For Nb2W2As3P5 (Cm), the strain along [010] under uniaxial stress is varied until the volume per atom reaches 16.12 Å³ within 0.02 Å³, with each run calculated by r2SCAN in VASP. The choice is limited to -2, -1, 0, +1 and +2 %, because runs were possible only at these settings.

Starting at 0 % gives a value of 16.22 Å³. Up to this point the value was too high. It is known that stretching a crystal usually gives it more volume, so the search moved to -1 % and obtained 16.13 Å³. This meets the target within the tolerance, which ended the search.